Which of 9 crystals of space group P-43m has a density of 5.38 g/cm³, within 0.10 g/cm³? We calculate the density one candidate at a time with PET-OMat-S in UPET 0.3.1. For every candidate, the mean atomic mass is known in advance. The table lists it.

```
candidate   mean atomic mass (u)
GaIn3N4                    58.78
GaB3P4                     28.26
BeBi3PS4                   88.35
Si5C3                      22.06
GaIn3P4                    67.26
Al4PN3                     22.62
SrLi3AlTe4                 71.76
GePb7                     190.38
GaIn3As4                   89.23
```

Earlier results for crystals of space group P-43m show that those with a higher mean atomic mass mostly have a higher density, and this guides the choice.

We start with Al4PN3, which gives 2.92 g/cm³. Too low. We therefore turn to GaIn3As4, whose mean atomic mass is higher at 89.23 u, and obtain 5.27 g/cm³. The result is too low, so we move to a crystal with a higher mean atomic mass: GePb7, with 190.38 u. It gives 7.76 g/cm³. After three runs, the search stops here. The results point to a mean atomic mass between 89.23 u and 190.38 u for the wanted crystal, yet no untried candidate lies in that interval. The nearest value comes from GaIn3As4, with 5.27 g/cm³.